**Solution: a crystal among crystals that contain indium with a set effective electron mass**

We search 9 crystals that contain indium for an effective electron mass of 0.160 mₑ, allowing 0.010 mₑ. The candidates are calculated one after another with PBEsol, using Quantum ESPRESSO.

We begin from earlier calculations, which give the following minimum direct gap for the candidates.

| candidate | structure | minimum direct gap (eV) |
|---|---|---|
| GaInS3 | R32 | 0.59 |
| ScIn3N4 | Pc | 0.85 |
| ScAlGa2In2N6 | Cm | 1.45 |
| Cs2NaInCl6 | Fm-3m | 3.09 |
| ScAl3In2N6 | P31m | 2.27 |
| KInS2 | R-3m | 2.12 |
| Y3Sc2InN6 | P-3m1 | 1.01 |
| LiInS2 | R-3m | 1.80 |
| MgGaInO4 | Imma | 2.22 |

In crystals that contain indium, as earlier results show, the effective electron mass is mostly larger where the minimum direct gap is larger. This points to which candidate to take. The first candidate is GaInS3, with an effective electron mass of 0.069 mₑ. Too low. A larger minimum direct gap should help, so the next candidate is Y3Sc2InN6, with a minimum direct gap of 1.01 eV. It gives 0.323 mₑ. From a straight line through the two latest results, we expect the target near a minimum direct gap of 0.74 eV. The nearest remaining candidate is ScIn3N4, with 0.85 eV, which gives 0.157 mₑ. Its value matches the target of 0.160 mₑ within the tolerance, and the search stops after three runs.